We look for the biaxial strain in the (111) plane that gives ReO3 (ReO3 type) a volume per atom of 12.813 Å³, to within 0.020 Å³, using r2SCAN in the unnamed plane-wave code. The setup allows runs at -3, -2, -1 and 0 % and at no other settings.

At 0 % the calculation returns 13.147 Å³. The value so far is too high. Since stretching a crystal usually gives it more volume, the next run moves to −2 %, which gives 12.927 Å³. Drawing a straight line through the last two points puts the target near −3.0 %. At −3 %, the nearest option, we obtain 12.812 Å³. That lies close enough to 12.813 Å³, and the search ends after three runs.